### Screening crystals that contain niobium for a target density of states near the Fermi level

The question was which of these 11 crystals that contain niobium has a density of states near the Fermi level of 1.562 states/eV per atom, give or take 0.020 states/eV per atom. I ran the candidates one by one with r2SCAN-L in VASP. These are the mean nearest-neighbour distances from earlier calculations, one per candidate.

```
candidate	structure	mean nearest-neighbour distance (Å)
ScNbC2	R-3m	2.2542
NbPt	R-3m	2.8585
NbGe	P2_13	2.6176
TaNbCN	R3m	2.1930
NbPt	CsCl type	2.8120
NbRh3	Cu3Au type	2.7503
NbW	Cmmm	2.7986
NbPt	Pmma	2.8047
TaNbN	P4/nmm	2.2461
TaNbC2	R-3m	2.2344
ZrNbC2	R-3m	2.2784
```

The choice follows a trend seen for crystals that contain niobium: where the mean nearest-neighbour distance is larger, the density of states near the Fermi level is mostly higher too.

1. The first candidate was ScNbC2. Its density of states near the Fermi level came out at 0.149 states/eV per atom.
2. That is too low, so I picked a crystal with a larger mean nearest-neighbour distance: NbPt (CsCl type), at 2.8120 Å. It gave 1.559 states/eV per atom.

This one fits, so I stopped here.